### The biaxial strain in the (001) plane at which MgAg (CsCl type) reaches the volume per atom I was after

Using PW91 in GPAW, I looked for the biaxial strain in the (001) plane at which the volume per atom of MgAg (CsCl type) equals 18.69 Å³ to within 0.03 Å³. Only the following settings could be computed: -1.5, 0, +1.5 and +3 %.

I began with 0 %, which gives 18.48 Å³. So far the value was too low. It is well established that stretching a crystal usually gives it more volume, so the next setting to try was +3 %, and it gave 18.96 Å³. The linear estimate from the last two runs is about +1.3 %. The nearest setting I can use is +1.5 %, which gives 18.69 Å³. This is within the tolerance, so the search is over.